### Target Debye temperature search in crystals that contain tungsten

Sought here is a crystal among 15 crystals that contain tungsten with a Debye temperature of 302 K, within 7 K. Values come from GFN1-xTB in tblite 0.8.0, one candidate at a time. The volume per atom of each candidate is known from earlier calculations, as listed below.

| candidate | structure | volume per atom (Å³) |
|---|---|---|
| NbW6 | Fmmm | 16.9 |
| AgW3S3 | P6_3/m | 16.9 |
| LiW6Se8 | R-3 | 19.6 |
| TaNbW12 | Cmmm | 16.7 |
| TaW7 | P2/m | 16.7 |
| Zr2HfWS8 | C2/m | 22.8 |
| Rh7W | Fm-3m | 14.4 |
| TaW12Mo | P-1 | 16.8 |
| TaW7 | Cmmm | 17.0 |
| CrW7 | C2/m | 16.5 |
| HfW3Se8 | P1 | 20.3 |
| Ir7W | Fm-3m | 15.3 |
| WSe2 | Pa-3 | 19.3 |
| TaW6 | C2/m | 16.6 |
| ZrWS4 | Pc | 19.3 |

Guiding the choice is a trend from earlier results for crystals that contain tungsten: those with a larger volume per atom mostly have a lower Debye temperature.

1. Starting with HfW3Se8 gives 195 K.
2. That is too low, so a crystal with a smaller volume per atom is next: TaW7 (Cmmm), whose volume per atom is 17.0 Å³. It gives 360 K.
3. Since the result exceeds the target, WSe2 follows, with a larger volume per atom of 19.3 Å³, and yields 305 K.

The search ends here, after three runs: this crystal meets the target, 302 K.